### Search over pressure for the band gap of MnBr2 (C2/m)

This section finds, by r2SCAN+rVV10 calculations in VASP, the pressure at which the band gap of MnBr2 (C2/m) comes within 0.01 eV of 2.67 eV. Lattice parameters and atomic positions come from an earlier relaxation with rev-vdW-DF2. Calculations are available only at 0, 0.5, 1 and 1.5 GPa.

Run 1: 0 GPa, result 2.76 eV. Run 1 was placed at a boundary setting and returned a value above the target. All remaining candidates lie on one side of it. The next run, at 1 GPa, returned 2.67 eV. The deviation from the target 2.67 eV is within the tolerance, so the search stops here.